Calculations with LDA+U in Quantum ESPRESSO locate the biaxial strain in the (001) plane that brings the volume per atom of MgZnO2 (P4/mmm) to 9.07 Å³, within 0.03 Å³. Results are available solely for -3, -1.5, 0, +1.5 and +3 %.

Initially, at 0 %, the value is 9.24 Å³. It is known that stretching a crystal usually gives it more volume. As the value obtained so far is too high, −3 % is chosen next and yields 8.92 Å³. A linear estimate places the target at about −1.6 %. The run at the nearest setting, −1.5 %, yields 9.08 Å³. This meets the target within the tolerance and concludes the search.